This entry searches 11 single layers for one with an electron affinity of 1.001 eV, within 0.080 eV. Candidates are calculated one by one with HSE06@PBE in GPAW. The crystal structures come from an earlier relaxation with rVV10. Band gap for each candidate, from earlier calculations:

```
candidate,band gap (eV)
AgBP2S6,2.3
GaAsP2Se6,1.6
GeSnBi4Te8,1.1
MoS2,2.3
MoSe2,2.0
BN,5.7
MoTe2,1.5
SiP,2.6
SnS,2.1
Sb2Se3,1.3
PbSeO3,4.8
```

For single layers, earlier results indicate that the electron affinity is mostly smaller where the band gap is larger. The search uses this to decide which candidate to try. Run 1 is SnS. Its electron affinity comes out as 2.900 eV. Too high, so the search moves to a larger band gap. PbSeO3 has 4.8 eV and gives 2.076 eV. Above the target. A larger band gap is needed, so BN comes next, with 5.7 eV. Its result is 0.988 eV. This crystal meets the target. Done.